## VMnB2O6 (R-3): adjusting the biaxial strain in the (0001) plane to obtain a set density

For VMnB2O6 (R-3), the biaxial strain in the (0001) plane was varied to bring the density to 3.868 g/cm³, within 0.009 g/cm³. Each run was a PBE calculation in the unnamed code. The only settings at which runs could be carried out were -1.2, 0, +1.2 and +2.4 %.

The search began at −1.2 %, with a result of 4.042 g/cm³.

At this point the value was too high. From physics, stretching a crystal usually lowers its density. Following this, +1.2 % was run next and gave 3.927 g/cm³.

From a straight line through the two most recent runs, the target lay at about +2.4 %. The next run was made at +2.4 %, the nearest available setting, and gave 3.868 g/cm³.

As this was close enough to 3.868 g/cm³, the search was finished.